Screening crystals that contain mercury by shear modulus

The target is a shear modulus of 13 GPa, with a tolerance of 1 GPa. There are 10 crystals that contain mercury to choose from. Each shear modulus comes from a PET-OMat-S calculation in UPET.

Earlier calculations give the volume per atom for every candidate. They are listed here.

| candidate | structure | volume per atom (Å³) |
|---|---|---|
| Zn2Cd3HgS6 | Cm | 24.198 |
| Ag2HgSiTe4 | I-42m | 32.527 |
| MgHg3S4 | Pm | 25.959 |
| Zn5Hg3Te8 | P3m1 | 32.215 |
| MnHg | CsCl type | 18.485 |
| K2Hg3Ge2Te8 | C2 | 38.906 |
| GdMgHgPt | F-43m | 21.471 |
| MgCd3HgS5 | R3m | 25.691 |
| Be3HgSe2S2 | R3m | 18.442 |
| CdHgTeS | P2 | 28.305 |

Candidates are chosen with one trend in mind. In earlier results for crystals that contain mercury, those with a larger volume per atom mostly show a lower shear modulus.

The first crystal tried is MnHg, with a shear modulus of 20 GPa. The value exceeds the target. The search moves to a larger volume per atom. Zn2Cd3HgS6 has 24.198 Å³ and gives 21 GPa. Zn2Cd3HgS6 did not follow the tendency. Its result is further from the target. The volume per atom is not the whole story, and the search goes on. Since the value exceeded the target, CdHgTeS, with its larger volume per atom of 28.305 Å³, was taken next, giving 13 GPa. This crystal reaches 13 GPa within the tolerance. The search stops here.